**Selecting a crystal with a target minimum direct gap from crystals of two elements**

This section seeks, among 10 crystals of two elements, a crystal whose minimum direct gap equals 3.67 eV to within 0.20 eV, with each candidate calculated in turn using HSE06@PBE as implemented in GPAW 26.7.0. The geometries were not relaxed anew here, but taken from an earlier relaxation with PBEsol.

Each candidate's mean atomic mass is available beforehand and is given in the following table.

| candidate | mean atomic mass (u) |
|---|---|
| RbTe (Pbam) | 106.53 |
| MgTe (wurtzite) | 75.95 |
| BeTe (wurtzite) | 68.31 |
| BaS (rock salt) | 84.70 |
| SiGe3 (P-4m2) | 61.49 |
| MgO2 (R-3m) | 18.77 |
| BP (wurtzite) | 20.89 |
| PbF2 (P2_12_12_1) | 81.73 |
| TlF (CsCl type) | 111.69 |
| CO2 (P3_221) | 14.67 |

For crystals of two elements, earlier results indicate that a higher mean atomic mass mostly comes with a smaller minimum direct gap. This relation is used to direct the search. Starting with MgTe, the calculation gives a minimum direct gap of 3.28 eV. Since this is too low, a crystal with a lower mean atomic mass is taken next: SiGe3, with a mean atomic mass of 61.49 u, which gives 1.19 eV. The outcome for SiGe3 goes against the rule of thumb, since it lies further from the target, and so the mean atomic mass cannot be all that matters. The search carries on. Because the value is below the target, BP is tried next, since its mean atomic mass of 20.89 u is lower. It returns 3.60 eV. The calculation for BP gives 3.60 eV, close enough to 3.67 eV, and the search therefore stops after three runs.